## Searching over pressure for a target mean nearest-neighbour distance in Al3Ga3WO12 (R3)

Here we search for one setting. What pressure brings the mean nearest-neighbour distance of Al3Ga3WO12 (R3) to 1.8776 Å? We accept any result within 0.0010 Å. The runs use ABINIT with PBEsol. We can only run the calculation at a fixed set of settings. These are 0, 3, 6 and 9 GPa.

We start at 0 GPa. The result is 1.8884 Å. Physics tells us that pressure usually brings the atoms closer together. The value is too high, so we step to 3 GPa. The result is 1.8815 Å. A linear estimate from the last two runs puts the target near 4.7 GPa. We take the closest setting we have, 6 GPa. The result is 1.8750 Å. Neither 3 GPa nor 6 GPa works. They are neighbouring settings, and the target of 1.8776 Å lies between their results, but outside the tolerance of each. The best we can offer is 6 GPa, with 1.8750 Å. A straight line between the two points crosses the target at about 4.8 GPa.